We look for a crystal with a mean nearest-neighbour distance of 3.2272 Å, allowing 0.0500 Å, among 12 crystals of space group P-6m2. One candidate at a time is calculated with r2SCAN in VASP 6.6.1. The table below lists each candidate with its mean atomic mass, which is known in advance.

\begin{tabular}{lr}
\hline
candidate & mean atomic mass (u) \\
\hline
Ba2Ag2CS & 89 \\
SrCu4CS & 55 \\
In2Bi3Sb & 163 \\
Co2SO & 41 \\
Ta3WN4 & 98 \\
RbCaCO3F & 29 \\
BeIn2P2S & 55 \\
KCdCO3F & 33 \\
TaNbP2 & 84 \\
Co4AsC2Cl & 46 \\
Cs2ZrPCl & 85 \\
KIn6Ag4 & 105 \\
\hline
\end{tabular}

For crystals of space group P-6m2, previous results suggest a simple guide: where the mean atomic mass is higher, the mean nearest-neighbour distance is mostly larger as well. The candidates are picked with this in mind.

1. We begin with Co2SO. Its mean nearest-neighbour distance comes out as 2.1698 Å.
2. The value is too low. A higher mean atomic mass should help, so KIn6Ag4 (105 u) is next. Its result is 2.9472 Å.
3. Since the result lies below the target, we turn to a crystal with a higher mean atomic mass. This is In2Bi3Sb, at 163 u, and it gives 3.2379 Å.

The search ends with this crystal, after three runs.